**Locating the biaxial strain in the (0001) plane at which SiO2 (P6_222) attains a prescribed mean nearest-neighbour distance**

We ask what biaxial strain in the (0001) plane brings the mean nearest-neighbour distance of SiO2 (P6_222) to 1.620 Å, allowing a deviation of 0.001 Å. The answer is sought through calculations with PBE in Quantum ESPRESSO 7.5. Only the settings -1.2, 0, +1.2 and +2.4 % are open to calculation, which means that the value in question has to be located within this fixed set.

We begin at 0 %, where the calculation gives 1.623 Å.

It is known that stretching a crystal usually moves its atoms apart. With the current value too high, this fixes the side on which the search must continue, and the run with -1.2 % returned 1.620 Å. With this value inside the tolerance, the search comes to an end.